**A crystal with a chosen net spin moment per atom, picked from crystals of three elements**

Question: which of 14 crystals of three elements has a net spin moment per atom of 1.0 μB, within 0.1 μB? The net spin moment per atom is calculated with TPSS in VASP, one candidate at a time. Structures were relaxed with PBEsol before these calculations.

Density of states near the Fermi level for each candidate, from earlier calculations:

```
candidate         structure  DOS within 0.2 eV of the Fermi level (states/eV per atom)
Pr3InN                Pm-3m                                                        2.8
MnFeNi6              P4/mmm                                                        0.7
Fe2CoPt                Pmmm                                                        1.0
Co6NiRh                  Pm                                                        1.1
CoNi2Ru               P-6m2                                                        1.3
Mg2Co3O5              I-4m2                                                        0.4
LaFeO3     cubic perovskite                                                        0.5
Fe3RuPb4                 R3                                                        0.6
La2CoO4              I4/mmm                                                        0.3
VFeO4                  Cmmm                                                        0.5
Fe2CoPd                Cmmm                                                        0.8
Nb2CrFe              P4/mmm                                                        0.6
CoNi2Pd               P-6m2                                                        1.2
MnCoNi6                Pmm2                                                        1.1
```

Earlier results for crystals of three elements show that a higher density of states near the Fermi level mostly goes with a larger net spin moment per atom. This guides the choice.

Starting with MnFeNi6 gives a net spin moment per atom of 1.2 μB. That is too high. So the next candidate has a lower density of states near the Fermi level: VFeO4, with 0.5 states/eV per atom. It gives 0.2 μB. This is too low. The next candidate is Fe3RuPb4, whose density of states near the Fermi level is higher, at 0.6 states/eV per atom. It gives 0.9 μB. This is the one that was looked for, with the target of 1.0 μB met.